### Finding the strain along [001] under uniaxial stress at which FeMo2 (Fmmm) reaches a target density

The task is to tune the strain along [001] under uniaxial stress for FeMo2 (Fmmm) until its density is 9.458 g/cm³, give or take 0.007 g/cm³. Each run is a PET-OMat-S calculation in UPET 0.3.1. Runs are possible only at 0, +1, +2 and +3 %.

At 0 %, the first run gives 9.541 g/cm³. So far the value is too high. Physics helps here: stretching a crystal usually lowers its density. The next run therefore uses +1 % and gives 9.499 g/cm³.

The linear estimate from the last two runs is about +2.0 %. We take +2 %, the closest available setting. The result is 9.455 g/cm³. The tolerance is met, and no further run is needed.